Which of 9 crystals that contain germanium has a bulk modulus of 49.88 GPa, within 7.00 GPa? Candidates are calculated one at a time, using PBE in the unnamed code.

Each candidate has a volume per atom from earlier calculations. These are listed below.

| candidate | volume per atom (Å³) |
|---|---|
| ZrTiGe (Cmcm) | 18.520 |
| SiGe2SnO8 (Pmmm) | 10.082 |
| NiRuSiGe (Pm) | 13.743 |
| SiGe2SnO8 (P2/m) | 9.976 |
| Li6WGeS8 (P-42m) | 27.543 |
| Zr3Ge3N8 (R-3m) | 12.206 |
| GeO2 (P3_121) | 14.396 |
| ZnGe2O5 (Cmcm) | 11.163 |
| ScInGe2O7 (C2) | 13.153 |

Among crystals that contain germanium, a larger volume per atom mostly goes with a lower bulk modulus. Earlier results show this. The choice of candidate follows it.

First up: ZnGe2O5, with a calculated bulk modulus of 166.17 GPa. That is too high. The next candidate has a larger volume per atom: ZrTiGe, at 18.520 Å³. It gives 122.57 GPa. The result exceeds the target. So the search moves to a larger volume per atom, picking Li6WGeS8 (27.543 Å³). The result is 9.49 GPa. The search ends without a match. Based on the results so far and the rule that guided the search, the wanted crystal should have a volume per atom between 18.520 Å³ and 27.543 Å³. No untried candidate falls in that range. The closest result was that of Li6WGeS8, at 9.49 GPa.